This search looks for a bulk modulus of 60 GPa, within 3 GPa, among 8 crystals of space group Cmm2. Each candidate is calculated in turn with PET-MAD-S 1.6 in UPET.

Previous calculations provide the mean nearest-neighbour distance for all candidates. The table below collects them.

```
candidate    mean nearest-neighbour distance (Å)
WSiGe2O8                                  1.8430
HfSi3Ge2C2                                2.0547
YScAg2S4                                  2.5958
Si21GeSn2                                 2.3728
ZnCd3Te2Se2                               2.6059
Si3Ge2PbC2                                2.1088
Si21Ge2Sn                                 2.3612
Cs4Au4I7Br5                               2.8771
```

Among crystals of space group Cmm2, those with a larger mean nearest-neighbour distance mostly have a lower bulk modulus, according to earlier results. The search uses this trend.

We compute WSiGe2O8 first and obtain 231 GPa.

This exceeds the target. The next candidate has a larger mean nearest-neighbour distance. We choose ZnCd3Te2Se2, with 2.6059 Å, which yields 44 GPa.

A straight line through the last two results puts the target at a mean nearest-neighbour distance of about 2.5406 Å. Among the remaining candidates, YScAg2S4 comes nearest, at 2.5958 Å. It gives 70 GPa.

A total of three runs did not yield the wanted crystal. The search rule, together with these results, points to a mean nearest-neighbour distance between 2.5958 Å and 2.6059 Å. None of the untried candidates has a mean nearest-neighbour distance within these bounds. The result closest to the target was that of YScAg2S4, at 70 GPa.